**Finding the strain along [110] under uniaxial stress that gives ZnAl2S4 (spinel) a target volume per atom**

The task was to determine at which strain along [110] under uniaxial stress ZnAl2S4 (spinel) has a volume per atom of 18.49 Å³ to within 0.01 Å³. I answered it with PBE runs in GPAW. In this setup, runs are possible only at -0.8, 0, +0.8 and +1.6 %.

I started at 0 % and obtained 18.35 Å³. The last value was too low. Because stretching a crystal usually gives it more volume, I chose +0.8 % for the next run, and it gave 18.42 Å³.

From a straight line through the last two runs I expected the target near +1.60 %. The run at +1.6 %, the nearest setting, gave 18.49 Å³. The result lies within the tolerance of the target, so no further runs are needed.